We have 13 crystals of four elements. We want one whose minimum direct gap is 1.735 eV, give or take 0.100 eV. The minimum direct gap comes from PBE calculations in VASP, one crystal after another. We already know the volume per atom of every candidate from earlier calculations. Here they are.

| candidate | structure | volume per atom (Å³) |
|---|---|---|
| RbK3SeO4 | R3m | 23.716 |
| KScPBr | R3m | 27.152 |
| Y4MgZnSe8 | F-43m | 27.914 |
| HfPt2SnS8 | C2/m | 22.298 |
| Sc2SiSnO7 | Cm | 13.306 |
| BaSrCl2F2 | Imma | 22.286 |
| Sr2ScSbO6 | I4/m | 13.436 |
| KLiAu2S2 | Amm2 | 26.519 |
| Mg2Cd6Se5S3 | Cm | 27.638 |
| Ba2CaWO6 | I4/m | 15.199 |
| ScInCu2O4 | P-3m1 | 13.673 |
| ZnTl2SnS4 | C2/m | 24.214 |
| Ba2CaWS6 | I4/m | 25.299 |

In crystals of four elements, volume per atom and minimum direct gap mostly move in opposite directions: a larger volume per atom goes with a smaller minimum direct gap. Earlier results show this, and we use it here.

The first candidate is Mg2Cd6Se5S3. Its minimum direct gap comes out at 0.923 eV.

Since the result is too low, we choose a crystal with a smaller volume per atom. This is ZnTl2SnS4, at 24.214 Å³. Its result is 1.044 eV.

Below the target. Next candidate: BaSrCl2F2, with a smaller volume per atom of 22.286 Å³. Result: 5.678 eV.

A straight line through the last two results puts the target at a volume per atom of about 23.927 Å³. Of the remaining candidates, RbK3SeO4 comes nearest (23.716 Å³). It gives 1.677 eV.

This is the crystal we wanted. It took four runs.